# Tuning the pressure to reach a chosen lattice parameter c for Al2Ga2Se3S (P3m1)

We wanted to find the pressure at which the lattice parameter c of Al2Ga2Se3S (P3m1) came to 29.85 Å, within 0.10 Å, and answered this with PBE+D3(BJ) calculations in the unnamed code. Calculations were limited to the settings 0, 1.5, 3 and 6 GPa.

Starting at 0 GPa, we found 31.93 Å.

The result so far was too high. Since pressure usually shortens the lattice parameters, the next run used 1.5 GPa, which gave 31.09 Å.

According to a straight line through the two latest points, the target lay near 3.7 GPa. A run at 3 GPa, as close to this as possible, gave 30.58 Å.

Drawing a straight line through the last two results, we estimated the target at about 5.1 GPa. We ran at 6 GPa, the nearest available setting, and obtained 29.92 Å.

The result was close enough to 29.85 Å, within the tolerance, and the search stopped here.

All runs from this exercise are collected in the following table in the order in which they were made.

| pressure (GPa) | c (Å) |
|---|---|
| 0 | 31.93 |
| 1.5 | 31.09 |
| 3 | 30.58 |
| 6 | 29.92 |